In this exercise we ask at which biaxial strain in the (001) plane the volume per atom of TaCo6Mo (P4/mmm) reaches 12.05 Å³, within 0.04 Å³. We answer it with PBE calculations in VASP 6.6.1. Keep in mind that results can be obtained for 0, +1.5, +3 and +4.5 % only, so those are the settings we can check.

Our first try is at +3 %, and it comes out at 12.13 Å³. The value so far is too high. Since stretching a crystal usually gives it more volume, the next setting should be +1.5 %. It gives 11.95 Å³. Here the search runs out of settings. Between the neighbours +1.5 % and +3 % the result passes through 12.05 Å³, but neither lands within the tolerance. We report +3 % as the closest, with 12.13 Å³, and note that a straight line between the two results meets the target at about +2.3 %.